Target: an in-plane stress of -5.84 GPa for GaN (zinc blende), within 0.90 GPa. I vary the biaxial strain in the (001) plane and calculate with Stillinger-Weber, using LAMMPS. The available settings are -2.4, -1.2, +1.2 and +2.4 %, and nothing in between.

First run, at -2.4 %: -8.31 GPa. Current result: too low. Because more stretching needs more tensile stress, the next setting is +1.2 %. It gives 3.83 GPa.

A linear estimate gives about -1.7 %. I take -1.2 %, the nearest setting, and get -4.01 GPa. I found no setting within the tolerance. Between the neighbours -2.4 % and -1.2 % the result passes -5.84 GPa, at about -1.7 % if I draw a straight line. The nearer of the two is -1.2 %, with -4.01 GPa.